Which of these 10 films that contain antimony has an ionisation energy of 5.4 eV, within 0.1 eV? We calculate the ionisation energy one candidate at a time with PBE in VASP.

The table shows the band gap of every candidate, taken from earlier calculations.

```
candidate           crystal structure    film  band gap (eV)
AlGaBiSb(11-20)                   R3m   4.5 Å            1.0
Al5GaSb6(010)                      Cm  13.2 Å            0.7
LaSbTe(100)                    P4/nmm   4.4 Å            0.2
BiSb2I2Br(100)                   P2_1   8.7 Å            1.2
AlGa3Sb2As2(11-20)               P3m1   8.4 Å            1.1
TiCoSb(110)              half-Heusler  12.5 Å            0.3
Al4SbAs3(11-20)                   R3m   8.3 Å            1.0
Ga4SbAs2P(010)                     Cm  10.3 Å            0.8
AlIn2SbP2(010)                   Imm2   8.6 Å            0.6
Al2Ga2InSb5(11-20)                R3m   4.5 Å            1.2
```

Among films that contain antimony, a larger band gap has mostly gone with a higher ionisation energy in earlier results. That guides which candidate we try.

For AlGaBiSb(11-20), the first candidate, the ionisation energy is 4.7 eV. Too low. We move to a larger band gap and take BiSb2I2Br(100), with 1.2 eV, which gives 5.4 eV. The search stops with this crystal, since it is the one we were looking for.